We are looking for a density of 9.45 g/cm³, within 0.10 g/cm³, among 9 crystals of space group P4mm. The density is calculated for one crystal at a time, with SevenNet-0 in SevenNet.

For every candidate the mean atomic mass is already known. Here it is:

| candidate | mean atomic mass (u) |
|---|---|
| CaZrO3 | 35.9 |
| FeCo2Pd | 70.0 |
| MnAlInCu | 65.1 |
| Li2Pt4BiAsO8 | 75.4 |
| HfTiPb2O6 | 73.7 |
| TiNbCr2C2 | 44.8 |
| TiVCr2C2 | 37.8 |
| TiTaCr2C2 | 59.5 |
| CoNi3Si2Ge2 | 54.6 |

Earlier results for crystals of space group P4mm show that those with a higher mean atomic mass mostly have a higher density. We use this to guide the choice.

1. The first candidate is TiVCr2C2. Its density comes out as 5.94 g/cm³.
2. Since the result is too low, MnAlInCu comes next. Its mean atomic mass of 65.1 u is higher. The calculation gives 7.13 g/cm³.
3. Being below the target, the result points to a higher mean atomic mass. For Li2Pt4BiAsO8 (mean atomic mass 75.4 u), the calculation gave 9.45 g/cm³.

So this crystal is the one we were looking for.